Finding the strain along [1-100] under uniaxial stress that gives PdTe2 (CdI2 type) the wanted uniaxial stress

This search looks for the strain along [1-100] under uniaxial stress that gives PdTe2 (CdI2 type) a uniaxial stress of -1.573 GPa, within 0.200 GPa. All runs use r2SCAN in the unnamed code. Only a fixed set of settings is available for runs, namely -2, -1, +1 and +2 %.

Our first run is at +1 %, with a result of 0.840 GPa. Running -1 % next gives -0.807 GPa. The choice of side comes from the fact that more stretching needs more tensile stress, and the value before it was too high. A linear estimate based on the last two runs lands at about -1.9 %. The run at the nearest setting, -2 %, gives -1.641 GPa. The target of -1.573 GPa is met within the tolerance, and the search ends here.